# Target ionisation energy for MgSe (wurtzite): a search over the thickness of a film with (10-10) faces

To find the thickness of a film with (10-10) faces for which the ionisation energy of MgSe (wurtzite) is 6.228 eV (within 0.004 eV), I ran a series of PBE+D3(BJ) calculations in GPAW 26.7.0. Before these calculations, I relaxed all structures with PBEsol. Only 7.3, 11, 14.6 and 18.3 Å can be used as settings.

Starting at 18.3 Å, I obtain 6.204 eV. The value from the first run, taken at an end of the range, was too low. The settings left to try all lie on the same side of it. Of these, 14.6 Å is next, with a result of 6.210 eV. Since the last step did not go far enough, I moved on to 11 Å and obtained 6.228 eV. This falls within the tolerance, which ends the search after three runs.